**Screening crystals of space group R3 for a target volume per atom**

To find which of 8 crystals of space group R3 had a volume per atom of 22.0 Å³ (tolerance 0.4 Å³), I calculated the volume per atom candidate by candidate using SIESTA with vdW-DF-cx.

I already had the mean atomic mass for all candidates:

<table>
<tr><th>candidate</th><th>mean atomic mass (u)</th></tr>
<tr><td>Ag3SBr</td><td>87.11</td></tr>
<tr><td>MgCdGeSnO6</td><td>42.40</td></tr>
<tr><td>ScAlGaInO6</td><td>35.25</td></tr>
<tr><td>GaAsP2S6</td><td>39.90</td></tr>
<tr><td>Sc2GaInO6</td><td>37.04</td></tr>
<tr><td>Ag3SI</td><td>96.51</td></tr>
<tr><td>LaYScAlO6</td><td>39.57</td></tr>
<tr><td>Ag3SCl</td><td>78.22</td></tr>
</table>

For crystals of space group R3, a higher mean atomic mass had mostly gone with a larger volume per atom in earlier results. I chose candidates with that in mind.

First I calculated MgCdGeSnO6. Its volume per atom was 11.4 Å³.

Since the value was too low, I went for Ag3SBr, with a higher mean atomic mass of 87.11 u. It came out at 21.9 Å³.

The result was within the tolerance, so the search among the crystals ended here after two runs.